**Setting the volume per atom of Zn3Ga2O6 (R3m) by biaxial strain in the (0001) plane**

Using MACE 0.3.16 at the MACE-MPA-0 level, we searched for the biaxial strain in the (0001) plane giving Zn3Ga2O6 (R3m) a volume per atom of 11.590 Å³, within 0.020 Å³. Calculations can only be run at the following settings: -1, 0, +1 and +2 %.

The first run, at -1 %, gives 11.454 Å³. At this stage the value is too low. Given that stretching a crystal usually gives it more volume, the next setting is +1 %, at 11.744 Å³. A straight line through the last two runs reaches the target at about -0.1 %. The nearest available setting is 0 %, which gives 11.600 Å³. This is close enough to 11.590 Å³, and the search ends after three runs.

For reference, the table below gives every run in the order it was made.

```
strain (%)  volume per atom (Å³)
-1                        11.454
1                         11.744
0                         11.600
```